The aim is to find the thickness of a film with (001) faces at which SiO2 (P4_12_12) has a band gap of 4.068 eV, to within 0.004 eV. Calculations were performed with PW91 using GPAW. The geometries used here were obtained from an earlier relaxation with PBE. Results exist for the settings 7.1, 8.8, 10.6 and 12.4 Å only. Intermediate settings were not computed.

The first run, at 12.4 Å, gives 4.076 eV.

A value that is too high at the outermost setting leaves only one direction open. This was the outcome of the first run, and the search continued with 10.6 Å, which gave 4.066 eV.

This is within the tolerance, and the search ends here.